Tuning SnC (zinc blende) to a chosen lattice parameter a by varying the share of C replaced by Ge

The question here is at which share of C replaced by Ge the lattice parameter a of SnC (zinc blende) reaches 6.1448 Å, within 0.0500 Å. We answer it with PBEsol calculations in VASP. Runs can be done at 0, 25, 50, 75 and 100 %, but not at any setting in between or beyond.

We start at 25 % and get 5.3084 Å. That is too low, and one run does not show which way to go, so a second run is made at 50 %. It gives 5.5738 Å.

We are getting closer but are not there yet. A run further on, at 75 %, gives 5.8438 Å. The last step went the right way but not far enough, so the next run is at 100 %, further on. It gives 6.1139 Å. That meets the target of 6.1448 Å. The search is complete after four runs.

The table below lists every run described above, in the order in which they were made.

| share replaced (%) | a (Å) |
|---|---|
| 25 | 5.3084 |
| 50 | 5.5738 |
| 75 | 5.8438 |
| 100 | 6.1139 |